At what biaxial strain in the (001) plane does AgAuS (Cmcm) arrive at a minimum direct gap of 1.905 eV, give or take 0.006 eV? The search below answers this with PBE0@PBE calculations in GPAW. These calculations started from structures already relaxed with PBEsol. Because runs can only be performed at -0.75, 0, +0.75 and +1.5 %, the question comes down to choosing among these settings.

A first calculation at +1.5 % yields 1.943 eV. The search began at the edge of the range, where the result turned out too high. That narrowed the options to settings on one side only, and the following run, with 0 %, gives 1.866 eV. A linear estimate from the last two runs points to roughly +0.76 %, so the next run uses the nearest available setting, +0.75 %, and yields 1.908 eV. With that, the target of 1.905 eV is met within the tolerance, and three runs turned out to be enough.